**Setting the volume per atom of InSb (zinc blende) by variation of share of Sb replaced by As**

For InSb (zinc blende), the share of Sb replaced by As was sought at which the volume per atom equalled 33.20 Å³ to within 0.30 Å³. The volume per atom was calculated with PBE using VASP. The calculations were restricted to 0, 25, 50, 75 and 100 %, and no other settings were available.

The first run, at 0 %, gave 36.55 Å³.

Because the opening run sat at an extreme of the range and its result exceeded the target, the search continued from the one side left open. Setting 25 % was tried next and yielded 34.76 Å³.

A linear estimate from the last two runs placed the target near 47 %. The run was made at the closest available setting, 50 %, and gave 33.01 Å³.

This value satisfied the tolerance set for the target, and the search finished after three runs in total.